**Selecting from crystals that contain lithium by band gap**

Question: which of 12 crystals that contain lithium has a band gap of 6.03 eV, within 0.10 eV? The band gap is calculated one candidate at a time with r2SCAN in the unnamed code.

The table lists the mean nearest-neighbour distance of each candidate, taken from earlier calculations.

| candidate | mean nearest-neighbour distance (Å) |
|---|---|
| LiSbSe2 (Pmmn) | 2.75 |
| K5Li3O4 (P-43m) | 2.55 |
| Li4VCO6 (C2) | 1.66 |
| LiTaTeO6 (Imma) | 1.99 |
| CaLiBi (P4/nmm) | 3.02 |
| Li2Ga4PtRh (R-3m) | 2.60 |
| Li2CdPt (F-43m) | 2.74 |
| Cs2LiGaH4F2 (C2/m) | 2.05 |
| NaLi3H8Cl4O4 (C2/m) | 1.45 |
| Li3TlTe3 (Pm-3m) | 3.00 |
| LiHg (CsCl type) | 2.85 |
| Li5NCl2 (R-3m) | 2.19 |

In earlier results for crystals that contain lithium, mean nearest-neighbour distance and band gap mostly move in opposite directions: a larger mean nearest-neighbour distance goes with a smaller band gap. The next candidate is chosen on that basis.

First candidate: K5Li3O4, band gap 2.56 eV. Too low, so a crystal with a smaller mean nearest-neighbour distance is next: Li4VCO6 (mean nearest-neighbour distance 1.66 Å). It gives 1.09 eV. The result for Li4VCO6 moved away from the target, against the rule of thumb. Mean nearest-neighbour distance is not all that counts. The search continues. To bring the value up, NaLi3H8Cl4O4 is chosen for its smaller mean nearest-neighbour distance (1.45 Å). Result: 5.98 eV. This crystal meets the target within the tolerance. The search stops here.